## Search among crystals of space group P3m1 that contain carbon for a given elastic constant C33

Which of 11 crystals of space group P3m1 that contain carbon has an elastic constant C33 of 477 GPa, within 10 GPa? We calculate the elastic constant C33 for one candidate at a time with PBEsol in GPAW. The following table gives the known formation energy of the candidates. All values are from earlier calculations.

```
candidate  formation energy (eV/atom)
Ge3Sn2C                          0.41
TaNbC                           -0.61
HfWC                            -0.45
Sn2PbC3                          0.98
Ge7C                             0.35
WMoSiC                          -0.11
Ga2CS                           -0.03
NbWSiC                          -0.21
K2Sn2TeC                         0.25
SiPbC2                           0.84
Ge2PbC3                          0.85
```

For crystals of space group P3m1 that contain carbon, earlier results link the two properties. Those with a higher formation energy mostly have a lower elastic constant C33. The next candidate is chosen on this basis.

The first candidate is SiPbC2. Its elastic constant C33 comes out as 366 GPa.

This is too low. So a crystal with a lower formation energy is next: Ge3Sn2C, with 0.41 eV/atom. It gives 155 GPa.

The result for Ge3Sn2C does not follow the rule of thumb. So formation energy does not explain everything. The search continues. As the result is too low, TaNbC is taken next, its formation energy of -0.61 eV/atom being lower. The calculation gives 483 GPa.

This crystal meets the target of 477 GPa. The search ends here.